The question is at which biaxial strain in the (100) plane the volume per atom of Si2GeO6 (C222) equals 15.022 Å³, to within 0.020 Å³. It is answered by rigid-ion Morse calculations carried out in LAMMPS 22 Jul 2025. Runs are available only at the following settings: -1, 0, +1 and +2 %.

Run 1, at 0 %: 14.889 Å³.

The current result is too low. It is known that stretching a crystal usually gives it more volume. Accordingly, +1 % is chosen next. Result: 15.034 Å³.

The tolerance is met. No further runs are made.

Interpolation between the runs gives exactly 15.022 Å³ at about +0.92 %.